Our target is a volume per atom of 11.619 Å³ for Si3Ge3N8 (P-6), within 0.020 Å³. We vary the biaxial strain in the (11-20) plane and calculate each setting with PET-OMat-S in UPET. At present the workflow accepts just the settings 0, +0.8, +1.6 and +2.4 %.

We start at +0.8 % and get 11.728 Å³.

The result so far is too high. Since stretching a crystal usually gives it more volume, the search moves to 0 %, which gives 11.609 Å³.

The result matches 11.619 Å³ within the tolerance, and the search stops after two runs.